**Selecting a crystal by volume per atom from crystals of space group R3m that contain selenium**

The question here is which of 8 crystals of space group R3m that contain selenium has a volume per atom of 26.973 Å³, within 0.100 Å³. I calculated the volume per atom for one candidate at a time with PW91 in VASP. The following table gives the known mean atomic mass for every candidate.

```
candidate	mean atomic mass (u)
ZnCdSeS	72.2
MgCdSeS	61.9
MnZnSe2	69.6
MnCdSe2	81.3
Cd2SnPb2Se5	115.3
MnHgSe2	103.4
Mg2SeS	39.9
GeSe	75.8
```

Earlier results show a tendency among crystals of space group R3m that contain selenium: a higher mean atomic mass mostly goes with a larger volume per atom. This served as a guide for the choice. A first calculation for GeSe gave 23.665 Å³. With the result too low, a higher mean atomic mass was called for, and Cd2SnPb2Se5 (115.3 u) came next, giving 26.904 Å³. That places the crystal within the tolerance, and the search among the candidates ended there.